## A crystal with the target mean nearest-neighbour distance among crystals of space group C2/m

Among 10 crystals of space group C2/m, I searched for one with a mean nearest-neighbour distance of 2.680 Å, to within 0.030 Å, calculating candidates one by one with PBE in VASP.

The mean atomic mass is already known for every candidate and is listed below.

```
candidate  mean atomic mass (u)
HfMo2SnS8                    62
RbAuBr3                     104
Ca2SnPbO6                    50
HfNb5N6                      61
Ni3Bi4                      145
Zn2Ni3Pt                     84
Pb6Te5Se                    163
KLaPdO3                      55
NaAg4Br5                     85
Sn4SeS3                      81
```

In earlier results for crystals of space group C2/m, the mean atomic mass and the mean nearest-neighbour distance mostly rise together, with a higher mean atomic mass usually meaning a larger mean nearest-neighbour distance. This guides my choice.

The first run, on Ni3Bi4, gives 2.737 Å.

Too high, so I move to a lower mean atomic mass and pick RbAuBr3 (104 u). The result is 2.685 Å.

That matches the target of 2.680 Å, so the search ends here after two runs.